Using VASP with PBEsol, I searched for the biaxial strain in the (001) plane at which the in-plane stress of Al4CoCu2Ir (P4mm) comes to 2.2 GPa, within 0.4 GPa. Calculations were possible at -2.4, -1.2, +1.2 and +2.4 %, and at no other settings.

At +2.4 % the result is 4.6 GPa.
More stretching needs more tensile stress. Given that the value is too high, -1.2 % is the sensible next setting, and it gives -1.5 GPa.
Drawing a straight line through the last two results puts the target near +1.0 %. I ran the nearest setting, +1.2 %, and got 2.0 GPa.
This one is inside the tolerance, and the search ends with three runs.